We search 11 crystals that contain manganese for one with a shear modulus of 64.18 GPa, within 2.00 GPa. Each candidate is calculated in turn with SevenNet-l3i5 in SevenNet 0.13.0. The mean nearest-neighbour distance of each candidate is known from previous calculations and is given in the table.

```
candidate	mean nearest-neighbour distance (Å)
MnCrSe2 (P4/mmm)	2.6672
MnCoNiPd (Pmmm)	2.6027
Mn6AlIn (Pm-3)	2.2884
Mn3Zn4Pt (Cmmm)	2.6497
MnPt (P4/mmm)	2.7216
MnCrSb2 (Pnnm)	2.7259
Mn3Ni3AsP2 (P-6)	2.2920
MnCoBiSb3 (Pm)	2.5951
Mn8Ru4Si3Ge (P-43m)	2.5069
Hf2MnAs2 (Cm)	2.5509
Mn2GaNiN (P4/mmm)	2.0476
```

In earlier results for crystals that contain manganese, a larger mean nearest-neighbour distance usually came with a lower shear modulus. The search makes use of this.

For MnCrSb2, the first candidate, the shear modulus is 33.34 GPa. The result is below the target. Next is Mn3Ni3AsP2, with a smaller mean nearest-neighbour distance of 2.2920 Å, which gives 57.31 GPa. Too low, so we pick a smaller mean nearest-neighbour distance. For Mn6AlIn, with 2.2884 Å, we get 56.03 GPa. The rule of thumb fails for Mn6AlIn, whose result lies further from the target. So the mean nearest-neighbour distance is only part of the story, and we go on. We need a higher value, so we choose Mn2GaNiN with its smaller mean nearest-neighbour distance of 2.0476 Å. It gives 63.19 GPa. So this is the crystal that matches the target of 64.18 GPa, and the search ends.